At which pressure does the minimum direct gap of CsAu (CsCl type) reach 2.00 eV, within 0.07 eV? Calculations with GLLB-SC in GPAW answer this. All calculations use structures relaxed earlier with r2SCAN. The available settings are 0, 2, 4, 6 and 8 GPa. Runs at other settings are not possible.

The first run, at 0 GPa, gives 3.51 eV. The value from the first run, made at an end of the range, is too high. The settings left all lie on one side. The next run uses 4 GPa and yields 2.59 eV.

From a straight line through the last two results, the target lies near 6.6 GPa. At 6 GPa, the closest available setting, the result is 2.30 eV. A straight line through the last two runs reaches the target at about 8.1 GPa. The nearest available setting, 8 GPa, gives 2.05 eV. The tolerance is met, which completes the search after four runs.